Matching a chosen transverse speed of sound within a set of crystals of two elements

We calculate the transverse speed of sound of 10 crystals of two elements with CHGNet 0.3.0 in the chgnet package, one candidate at a time, until one comes within 0.070 km/s of 2.162 km/s.

For reference, the candidates and their mean nearest-neighbour distances from earlier calculations are:

```
candidate     structure  mean nearest-neighbour distance (Å)
SiGe          rock salt                                2.596
YBi           rock salt                                3.174
Mg2Pb      antifluorite                                3.007
CaNi5            P6/mmm                                2.490
Pt3Sn        Cu3Au type                                2.872
NbP              I4_1md                                2.552
Mg2Sn      antifluorite                                2.950
NbN             WC type                                2.247
LuZn          CsCl type                                3.033
TaN             WC type                                2.238
```

Previous results for crystals of two elements show transverse speed of sound mostly decreasing as mean nearest-neighbour distance increases, so the candidates are chosen with that in mind.

Our first calculation is for CaNi5, with a result of 2.885 km/s.

Too high, so we pick a candidate with a larger mean nearest-neighbour distance. Pt3Sn has 2.872 Å and gives 0.876 km/s.

A linear estimate from the last two results points to a mean nearest-neighbour distance of roughly 2.627 Å. We take SiGe, at 2.596 Å the nearest one left, and obtain 2.152 km/s.

This is the crystal we were looking for, and the search ends here.